**Crystals that contain niobium with a prescribed volume per atom**

Among 14 crystals that contain niobium, the one sought has a volume per atom of 13.123 Å³, allowing 0.300 Å³. Its volume per atom is obtained candidate by candidate with PBE in Quantum ESPRESSO. Below, the candidates appear with their mean atomic mass, which is known in advance.

```
candidate  structure  mean atomic mass (u)
Nb3Sb          Pm-3n                100.12
MgNb2O6     P4_2/mnm                 34.01
NbAg2AuO4      P-6m2                 71.20
NbGeSnC         Pmm2                 74.06
Zr3NbN4        P-6m2                 52.83
TiNb5N6        P-3m1                 49.70
Sr2NbAuO6      Fm-3m                 56.11
NbP        NiAs type                 61.94
Rb3NbO8        I-42m                 39.78
Nb6Si2CN3       Amm2                 55.64
LuNbO4         P-4m2                 55.31
LiNbO2      P6_3/mmc                 32.96
Ta3NbWMo3       Cmm2                138.43
TiNbN2          P3m1                 42.20
```

Among crystals that contain niobium, a higher mean atomic mass has mostly gone with a larger volume per atom in earlier results, and the search uses this to choose.

Starting with MgNb2O6 gives 11.696 Å³. The value is below the target. A candidate with a higher mean atomic mass, TiNb5N6 at 49.70 u, gives 10.592 Å³. Against expectation, the result for TiNb5N6 moves away from the target, so mean atomic mass is not the only influence. With the result too low, NbAg2AuO4 is chosen for its higher mean atomic mass of 71.20 u. It returns 15.104 Å³. A straight line through the last two results puts the target at a mean atomic mass of about 61.76 u. Of the remaining candidates, NbP comes nearest (61.94 u) and gives 15.970 Å³. The rule of thumb fails for NbP, whose result moved away from the target. The search continues with this in mind, as mean atomic mass is not all that matters. With the result too high, Zr3NbN4 is chosen for its lower mean atomic mass of 52.83 u. It returns 11.730 Å³. Linear estimate: a mean atomic mass near 55.82 u. The closest remaining candidate is Nb6Si2CN3, at 55.64 u, with a result of 13.154 Å³. That value meets the target of 13.123 Å³, so this crystal is the one looked for.